The thickness of a film with (11-20) faces at which HfB2 (P6/mmm) reaches the wanted work function

For HfB2 (P6/mmm), we want a work function of 4.310 eV (within 0.001 eV) and ask which thickness of a film with (11-20) faces gives it. Calculations with r2SCAN in VASP were used to find out. The calculations could be done at 6.3, 7.8, 9.4 and 10.9 Å only.

The first run, at 10.9 Å, gives 4.470 eV. The value from the first run, at the extreme setting, was too high. With only one direction left to go, we moved on to 9.4 Å. This run gave 4.313 eV.

The last step went the right way but not far enough, so we went on to 7.8 Å. It gives 4.310 eV. This is close enough to 4.310 eV, and we are done after three runs.

For reference, the following table collects every run described above in the order they were done.

```
thickness (Å)  work function (eV)
10.9                        4.470
9.4                         4.313
7.8                         4.310
```